## A search of crystals that contain gallium for a target bulk modulus

Here we search 10 crystals that contain gallium for one with a bulk modulus of 66 GPa, accepting a deviation of 6 GPa. The calculations, made one candidate at a time, use LDA in VASP 6.6.1.

The following table gives the volume per atom for every candidate. These values were obtained in earlier calculations.

```
candidate   structure  volume per atom (Å³)
GaInN2           P3m1                  13.1
Al4GaAs5         Imm2                  22.4
Ga3SbAs2         P3m1                  24.0
LuAl2GaO6          R3                   9.7
YGa3N4          Pm-3m                  10.8
Ga3InSbP3         R3m                  22.8
Sc3Ga2N5         C2/m                  10.3
GaPt3      Cu3Au type                  14.5
Y2Al3GaN6        P3m1                  10.3
GaS         rock salt                  16.9
```

It helps to know a trend seen in earlier results for crystals that contain gallium: a larger volume per atom usually comes with a lower bulk modulus. We rely on this trend when picking candidates. The first candidate is GaS, with a calculated bulk modulus of 85 GPa. We are above the target, so we look for a larger volume per atom. The choice falls on Al4GaAs5, with 22.4 Å³, which gives 75 GPa. This is too high, so we next choose a crystal with a larger volume per atom: Ga3InSbP3, whose volume per atom is 22.8 Å³. It gives 74 GPa. Since the value is too high, the next candidate should have a larger volume per atom. We take Ga3SbAs2 (24.0 Å³) and find 66 GPa. Its value matches the target of 66 GPa within the tolerance, so this crystal is the one we sought.